## Finding the biaxial strain in the (100) plane that gives Ti3SiSe8 (C2/m) a target mean nearest-neighbour distance

The question here is which biaxial strain in the (100) plane brings the mean nearest-neighbour distance of Ti3SiSe8 (C2/m) to 2.4943 Å within 0.0008 Å, and we address it with PET-OMat-S in UPET. Because the runs could be performed only at -2.4, -1.6, -0.8 and 0 %, the search for the wanted value is restricted to these settings.

The first run, at 0 %, gives 2.5059 Å. The value so far was too high. Because stretching a crystal usually moves its atoms apart, the next run used −0.8 %, which gave 2.5000 Å. Following a linear estimate of about −1.57 % from the last two runs, we take the closest available setting, −1.6 %, which gives 2.4944 Å. The value is therefore acceptable, and the search concludes after three runs in total.